### Finding a crystal with a given elastic constant C44 among crystals of two elements

Among 12 crystals of two elements, we looked for a crystal whose elastic constant C44 came to 71 GPa, to within 5 GPa, running PET-OMat-S in UPET 0.3.1 for one candidate at a time.

Here is the volume per atom for each candidate, as known from earlier calculations.

\begin{tabular}{lr}
\hline
candidate & volume per atom (Å³) \\
\hline
YH3 (ReO3 type) & 19.3 \\
Mn3Si (Cu3Au type) & 11.7 \\
Hg2Pd (P4/mmm) & 23.4 \\
NbCo (CsCl type) & 14.8 \\
CoSn (P6/mmm) & 17.1 \\
RuMo (P4/mmm) & 14.8 \\
Ni4Rh (R-3m) & 11.6 \\
Ti3W5 (R32) & 16.4 \\
Co7Ir3 (P3m1) & 12.3 \\
MnHg3 (P4/mmm) & 21.5 \\
Co7Cu (P4/mmm) & 11.0 \\
FeNi3 (Cu3Au type) & 11.0 \\
\hline
\end{tabular}

The choice was guided by earlier results for crystals of two elements, where those with a larger volume per atom mostly had a lower elastic constant C44.

The first candidate was RuMo, and its elastic constant C44 came out as 136 GPa.

With the result above the target, we chose MnHg3, which had a larger volume per atom at 21.5 Å³, and got 13 GPa.

We drew a straight line through the last two points, which hit the target at a volume per atom of about 18.3 Å³. The closest remaining candidate was YH3 (19.3 Å³), and it came out at 5 GPa.

For YH3 the value went the wrong way, which showed that volume per atom did not tell the whole story. The search continued. To bring the value up, the next pick had a smaller volume per atom. It was Ti3W5, whose volume per atom was 16.4 Å³, and the result was 74 GPa.

So this was the crystal we had been looking for.